To find a maximum zone-centre phonon frequency without LO shift of 546 cm⁻¹, within 10 cm⁻¹, among 9 crystals of space group P-31m, we calculate the maximum zone-centre phonon frequency without LO shift of single candidates in turn, with SevenNet-0 in SevenNet 0.13.0. The bulk modulus of each candidate is known from earlier calculations and is listed below.

\begin{tabular}{lr}
\hline
candidate & bulk modulus (GPa) \\
\hline
Sn6O & 67 \\
Nb6PC5 & 229 \\
V6CN2 & 293 \\
Nb6CN2 & 256 \\
NiSb2O6 & 124 \\
ZrGe2O6 & 201 \\
Hg2SnF6 & 20 \\
Cu5Pb2O6 & 96 \\
Ta6CN2 & 274 \\
\hline
\end{tabular}

Earlier results for crystals of space group P-31m show that those with a higher bulk modulus mostly have a higher maximum zone-centre phonon frequency without LO shift. We use this to guide the choice.

1. First we calculate V6CN2 and find 579 cm⁻¹.
2. The result is above the target. We therefore try Nb6CN2, with a lower bulk modulus of 256 GPa, and obtain 544 cm⁻¹.

The search is finished, since this crystal comes close enough to 546 cm⁻¹. It took two runs.